**Setting the pressure for a target density in KI (NiAs type)**

The task is to find the pressure at which KI (NiAs type) has a density of 3.118 g/cm³, within 0.050 g/cm³. Calculations with PBE, run in VASP, provide the answer. The available runs cover 0, 1, 2 and 3 GPa and nothing in between.

The first run, at 0 GPa, gives 2.963 g/cm³.

It is known that pressure raises the density. With the current value too low, the search moves to 1 GPa and obtains 3.205 g/cm³.

None of the settings works. The target of 3.118 g/cm³ lies between the values from 0 GPa and 1 GPa, adjacent settings that both fall outside the tolerance. Of these, 1 GPa is closer, with 3.205 g/cm³. Interpolating linearly, the target corresponds to about 0.6 GPa.